## Which of the crystals of three elements has the mean nearest-neighbour distance I want?

Which of 11 crystals of three elements has a mean nearest-neighbour distance of 1.973 Å, within 0.030 Å? I calculated the mean nearest-neighbour distance with vdW-DF-C09 in SIESTA, one candidate at a time. The mean atomic mass is already known for all candidates, as listed here:

```
candidate         structure  mean atomic mass (u)
GeSb2Se4              I-4m2                 90.29
SiPbSb2                 R3m                119.70
AlSbTe3                 R3m                106.31
PbZrO3     cubic perovskite                 69.28
CdSn5O6                P4mm                 66.83
ScGa5N6                  Cm                 39.80
SrPbF4               P4/nmm                 61.80
MgCdSe2                 R3m                 73.66
NbSn3S8               P-3m1                 58.79
SnNF           half-Heusler                 50.57
Ba2SO                P4/mmm                 80.68
```

In earlier results for crystals of three elements, a higher mean atomic mass is mostly paired with a larger mean nearest-neighbour distance. I used that pattern to decide which candidate to try.

The first candidate is Ba2SO, and its mean nearest-neighbour distance comes out as 3.006 Å. Since the value is too high, I chose ScGa5N6, with a mean atomic mass of 39.80 u, which is lower. The result is 1.967 Å. So this is the crystal the search was meant to find.